Search over pressure for VB2 (P6/mmm), target volume per atom 7.26 Å³ within 0.02 Å³, using PET-OMAD-S in UPET. Only 0, 5, 10 and 15 GPa are available as settings.

First run at 0 GPa: 7.66 Å³. Value too high. Because pressure lowers the volume per atom, the search moves to 10 GPa. Result: 7.39 Å³. The last two points, joined by a straight line, give about 14.8 GPa. Closest available is 15 GPa, giving 7.26 Å³. The target of 7.26 Å³ is met within tolerance, so the search stops here.